In this part we want to find the strain along [111] under uniaxial stress at which the volume per atom of TaC (rock salt) reaches 11.13 Å³, within 0.01 Å³. To answer this we ran calculations with PBE in CP2K 2026.2. The calculations could be done at -2, -1, 0, +1 and +2 % only.

At −1 %, the result is 11.01 Å³. Our current value is too low. From physics we expect that stretching a crystal usually gives it more volume. Following that, we chose +1 %, and it gave 11.10 Å³. Drawing a straight line through the last two results puts the target near +1.7 %, so we ran the closest available setting, +2 %, and got 11.15 Å³. We could not find a setting that hits 11.13 Å³ within the tolerance. It sits between the results of the neighbouring settings +1 % and +2 %. Of these, +2 % comes closest with 11.15 Å³. Drawing a straight line between them suggests the target would be reached at about +1.6 %.